## Tuning the electron affinity of Hf3SeS5 (single layer) by biaxial strain in its plane

The aim is to find the biaxial strain in its plane at which the electron affinity of Hf3SeS5 (single layer) reaches 5.170 eV, within 0.006 eV. This is determined by calculations with PBEsol in VASP. No settings other than -0.75, 0, +0.75 and +1.5 % are accessible to calculation.

At 0 %, the first run yields 5.151 eV.

The result falls short of the target, but one run does not indicate the direction of change. A second run at -0.75 % gives 5.181 eV.

The search ended without a matching setting. The results for -0.75 % and 0 %, adjacent among the available settings, bracket the target of 5.170 eV, yet both lie outside the tolerance. The nearest result, 5.181 eV, belongs to -0.75 %, and a straight line between the two results reaches the target at approximately -0.47 %.